Which of 11 boron-doped crystals that contain nitrogen has a change in volume per atom of -1.193 %, within 0.100 %? Candidates are calculated one after another with PBE, run in VASP.

Values of distance to the site's neighbours from earlier calculations are given for each candidate in the table below.

| candidate | crystal structure | defect | mean distance to neighbours (Å) |
|---|---|---|---|
| Zr3Si3N8 | R3 | B-doped, cell of 28 atoms | 1.7278 |
| ZrHf2CN | R3m | B-doped, cell of 35 atoms | 2.3401 |
| V2CN | P4/mmm | B-doped, cell of 32 atoms | 2.1171 |
| ZrHfCN | R3m | B-doped, cell of 28 atoms | 2.3320 |
| Si3Ge3N8 | P-6 | B-doped, cell of 28 atoms | 1.6242 |
| Zr2CN | P4/mmm | B-doped, cell of 32 atoms | 2.3502 |
| Zr2AlN | P6_3/mmc | B-doped, cell of 32 atoms | 2.3195 |
| Zr3HfN4 | P-6m2 | B-doped, cell of 32 atoms | 2.3175 |
| Si3GeSn2N8 | Imm2 | B-doped, cell of 28 atoms | 1.8724 |
| Nb3AlCN3 | Pmm2 | B-doped, cell of 32 atoms | 2.2034 |
| Al2GaN3 | R3 | B-doped, cell of 48 atoms | 1.6677 |

Previous results for boron-doped crystals that contain nitrogen indicate that a larger distance to the site's neighbours mostly comes with a larger change in volume per atom. Candidates were chosen with this in mind.

B-doped Nb3AlCN3 is calculated first. Its change in volume per atom comes out as 0.813 %. Too high. Next comes B-doped Zr3Si3N8, whose distance to the site's neighbours is smaller (1.7278 Å). Result: -1.220 %. The target of -1.193 % is met by this crystal. The search is complete after two runs.